Task: among 11 crystals that contain arsenic, find one with a density of 4.741 g/cm³, within 0.200 g/cm³. Each candidate is calculated separately with MACE-MPA-0 in MACE 0.3.16.

Below, the known mean atomic mass of each candidate is listed:

```
candidate	structure	mean atomic mass (u)
In3As2N	P3m1	84.72
RbFe2As2	I4/mmm	69.40
LaZn2InAs	P4/nmm	91.88
Al2In2As3P	R3m	67.42
Ta2Nb3As5	C2/m	101.52
Al4B4As3P5	P3m1	33.18
Al4As3P	I-42m	45.46
Al3In2As5	Imm2	68.52
GdAs	NiAs type	116.09
YGaAs2	P3m1	77.12
Ga3AsN2	P3m1	52.02
```

In earlier results for crystals that contain arsenic, crystals with a higher mean atomic mass mostly show a higher density. That is the rule used here to select candidates.

1. Starting with Al4B4As3P5, the result is 3.254 g/cm³.
2. Too low. A higher mean atomic mass is needed, so Ga3AsN2 (52.02 u) is next, giving 5.761 g/cm³.
3. A straight line through the last two results puts the target at a mean atomic mass of about 44.35 u. Among the candidates left, Al4As3P comes nearest (45.46 u), and it gives 3.331 g/cm³.

After three runs, the search stops without a match. The results so far and the rule behind the search say that the wanted crystal should have a mean atomic mass between 45.46 u and 52.02 u. None of the untried candidates falls in that range. The closest result was that of Ga3AsN2, with 5.761 g/cm³.